# Target ionisation energy among films that contain tin

Among 14 films that contain tin, we look for one with an ionisation energy of 4.12 eV within 0.10 eV. The ionisation energy is calculated for one candidate at a time with PBE in VASP 6.6.1.

The table below gives the band gap of each candidate. All values come from earlier calculations.

```
candidate          crystal structure             film  band gap (eV)
ZnSnAsP(010)                      Cc            4.1 Å           0.99
Ge2Sn2Te3Se(010)                  Cm            6.5 Å           0.64
Ge2SnTe2Se(11-20)               P3m1            6.3 Å           0.61
Si2GeSnC2(010)                    Cm            7.0 Å           0.26
HfSnS4(110)                   I4_1/a            4.4 Å           1.27
Si3Sn(100)                      Pmma  4.0 Å, H-capped           1.34
GeSnO4(010)                   P2_1/c            9.4 Å           1.49
HfSnO4(010)                   P2_1/m            3.5 Å           2.80
SnPbTe2(110)                  P4/mmm            9.7 Å           0.35
SnPb4Se5(100)                 I4/mmm            8.8 Å           0.89
Rb2SnBr6(111)                  Fm-3m            6.4 Å           1.73
ZnSnO3(001)                     C2/m           15.3 Å           1.61
Mg3SnPb2Se6(010)                C2/m           18.5 Å           0.41
Ge2Sn(11-20)                   P-3m1  8.6 Å, H-capped           0.67
```

Earlier results are available for films that contain tin. They show that the ionisation energy mostly rises with the band gap, so a larger band gap points to a higher ionisation energy. This guides the selection.

The first calculation, for HfSnS4(110), gives 5.95 eV.

Since the value is too high, SnPbTe2(110) is taken next for its smaller band gap of 0.35 eV. The result is 4.18 eV.

The result agrees with the target of 4.12 eV within the tolerance. This crystal is the one looked for.